## Te (Pm-3m): matching a target volume per atom by adjusting the biaxial strain in the (001) plane

This search asks which biaxial strain in the (001) plane gives Te (Pm-3m) a volume per atom of 33.37 Å³, within 0.09 Å³. The calculations are done with PET-MAD-S 1.6 in UPET. Runs can be done at -2, -1, 0, +1 and +2 %, but not at any setting in between or beyond.

Our starting point is 0 %, which gives 32.43 Å³. The value we have is too low, and we know that stretching a crystal usually gives it more volume. That points us to +2 %. This run gives 33.38 Å³. That is close enough to the target of 33.37 Å³, so the search ends after two runs.